This study seeks the biaxial strain in the (0001) plane that brings the density of NiRu3 (P-6m2) to 11.649 g/cm³, within 0.020 g/cm³, by means of PBEsol calculations with Quantum ESPRESSO. Calculations could be carried out only at 0, +1, +2 and +3 %.

At 0 %, the first result is 11.812 g/cm³.

The value obtained so far is too high. Since stretching a crystal usually lowers its density, the next run used +1 %, which gave 11.646 g/cm³. The result agrees with the target of 11.649 g/cm³ within the tolerance, which concludes the search.